Search among 15 crystals that contain iodine for a formation energy of −1.9652 eV/atom, tolerance 0.0400 eV/atom. Each candidate run separately with r2SCAN in the unnamed code. Earlier calculations give the mean nearest-neighbour distance of each candidate. They are listed below.

| candidate | structure | mean nearest-neighbour distance (Å) |
|---|---|---|
| RbGeI3 | cubic perovskite | 3.19 |
| Cs2AuSbI6 | P4/mmm | 3.20 |
| Cs2Pb2IBr5 | I4/mmm | 3.24 |
| Ag3IBr2 | P-3m1 | 2.93 |
| K3MoI6 | Fm-3m | 3.16 |
| Hg3SI | Pm-3m | 2.88 |
| LiI3O8 | P-4 | 1.86 |
| Cs2AuPI6 | P4/mmm | 3.06 |
| Rb2IBrO6 | R3m | 2.01 |
| NaCuAg2I4 | P-42m | 2.73 |
| LiCuIBr | P3m1 | 2.53 |
| Cs2AuAsI6 | P4/mmm | 3.11 |
| K2ICl | P4/mmm | 3.38 |
| Cs2AuBiI6 | P4/mmm | 3.22 |
| Rb2LiSbI6 | Fm-3m | 3.22 |

Earlier results on crystals that contain iodine: as the mean nearest-neighbour distance rises, the formation energy mostly falls. A larger mean nearest-neighbour distance usually means a lower formation energy. This guides which candidate to try.

RbGeI3 first. Result: −0.9823 eV/atom. The value is too high. With a larger mean nearest-neighbour distance of 3.38 Å, K2ICl is next and gives −1.9765 eV/atom. This is the one. We stop here.